This search goes through 17 films that contain tantalum to find a density of states near the Fermi level of 1.666 states/eV per atom within 0.050 states/eV per atom. The calculations use PBEsol in GPAW, one candidate at a time. Previous calculations give the mean nearest-neighbour distance of all candidates. They are shown in the following table.

| candidate | crystal structure | film | mean nearest-neighbour distance (Å) |
|---|---|---|---|
| Zr2TaGe2(100) | P4/mbm | 10.4 Å | 2.6626 |
| TaNb2Al9(001) | Immm | 11.5 Å | 2.6922 |
| ZrTaSi4(0001) | – | 9 Å, Zr at the surface | 2.5760 |
| TiTaAl6(010) | C2/m | 3.8 Å | 2.6636 |
| Ta2C(10-10) | – | 8 Å, Ta at the surface | 2.1372 |
| TaNb3Mo2(11-20) | P-3m1 | 4.6 Å | 2.6207 |
| HfTa2Si4Ge2(001) | – | 13 Å, Si at the surface | 2.6101 |
| TiTaSi4(110) | F222 | 6.2 Å | 2.4468 |
| Ta2Mo5(001) | – | 11 Å, Ta at the surface | 2.6922 |
| Ta2AsP(100) | Imm2 | 5.0 Å | 2.4774 |
| TaAlGa2(100) | I-4m2 | 3.8 Å | 2.6477 |
| Ta2Si(101) | I4/mcm | 9.7 Å | 2.5680 |
| ZrTa(111) | – | 10 Å, Ta at the surface | 2.9196 |
| TiTa2(0001) | P-3m1 | 14.1 Å | 2.7030 |
| TaNb2(001) | – | 10 Å, Ta at the surface | 2.7559 |
| HfTa2C3(10-10) | P-3m1 | 8.3 Å | 2.0847 |
| TaW2Mo2(100) | C2/m | 6.5 Å | 2.6230 |

We rely on a trend found in earlier results for films that contain tantalum. A larger mean nearest-neighbour distance there mostly comes with a higher density of states near the Fermi level. This trend informs which candidate to try.

The first calculation, for TaNb3Mo2(11-20), gives 1.312 states/eV per atom. This result is too low, so the next candidate should have a larger mean nearest-neighbour distance. It is TiTa2(0001), with a mean nearest-neighbour distance of 2.7030 Å, and gives 1.666 states/eV per atom. This value is within the tolerance. The search ends with this crystal, after two runs.